**Finding the biaxial strain in the (001) plane that gives Li2O (antifluorite) the wanted minimum direct gap**

The question here is which biaxial strain in the (001) plane gives Li2O (antifluorite) a minimum direct gap of 7.42 eV, within 0.02 eV, and we settled it with HSE06@PBE calculations in GPAW 26.7.0. All structures were relaxed with PBEsol before these calculations. Calculations are available only at -3, -2, -1 and 0 %, so the answer is limited to these settings.

Starting at 0 %, we obtain 7.14 eV.

With the first run at an extreme setting giving too low a value, there was only one way to go, and −2 % was run next, giving 7.41 eV.

The target, 7.42 eV, is thus reached within the tolerance after two runs, and the search ends.